We search for the strain along [100] under uniaxial stress that brings the density of BaHfGe2Cl (Cc) to 6.22 g/cm³ ± 0.01 g/cm³. All runs use r2SCAN in GPAW. The available settings are -2.4, -1.2, 0, +1.2 and +2.4 %. No other settings can be run.

At +2.4 %, the first run gives 6.09 g/cm³.

So far the value is too low. We know that stretching a crystal usually lowers its density. The search therefore moves to +1.2 % and obtains 6.13 g/cm³.

From a straight line through the last two points, the target lies at about -1.5 %. The run at -1.2 % gives 6.22 g/cm³.

That is close enough to 6.22 g/cm³. No further runs are needed.